The question here is at which number of layers the band gap of SnS2 (CdI2 type) reaches 2.208 eV, within 0.009 eV. I answered it with HSE06@PBE calculations in GPAW 26.7.0. The crystal structures had been relaxed with PBE+D3(BJ) before these calculations. We were limited to runs at 1, 2, 3 and 4 layers.

The search begins at 2 layers. Here the result is 2.314 eV. This value is too high. One run does not show which way to go. So a second run is made at 4 layers. It gives 2.205 eV. This value is close enough to 2.208 eV. No further runs are needed.